A crystal of required density of states near the Fermi level, sought among crystals that contain tin

The task is to find, among 12 crystals that contain tin, one with a density of states near the Fermi level of 0.187 states/eV per atom to within 0.007 states/eV per atom. Candidates are calculated one by one with GFN1-xTB in tblite.

The following table gives, for each candidate, the volume per atom as found in earlier calculations.

| candidate | structure | volume per atom (Å³) |
|---|---|---|
| Si6SnC | R3m | 19.77 |
| Si8SnC | R3m | 20.55 |
| SiSnC8 | Cm | 7.88 |
| Ge7Sn | R3m | 25.26 |
| Si7Sn | P3m1 | 23.03 |
| Ge9Sn | Imm2 | 24.99 |
| Si3GeSnC3 | Pmm2 | 13.76 |
| SiGe6Sn | R3m | 25.01 |
| Si2Ge5Sn | R3m | 24.63 |
| Si4GeSnC4 | Imm2 | 13.23 |
| SiGe6Sn | Cm | 24.92 |
| Si4Ge5Sn | R3m | 24.00 |

For crystals that contain tin, earlier calculations indicate that the density of states near the Fermi level is mostly lower where the volume per atom is larger. The selection of candidates follows this trend. For Si2Ge5Sn, the first candidate, the density of states near the Fermi level comes out at 0.062 states/eV per atom. The value lies below the target, so Si3GeSnC3, whose volume per atom of 13.76 Å³ is smaller, is calculated next, giving 0.184 states/eV per atom. With the target of 0.187 states/eV per atom met within the tolerance, the search ends here, after two runs, with this crystal.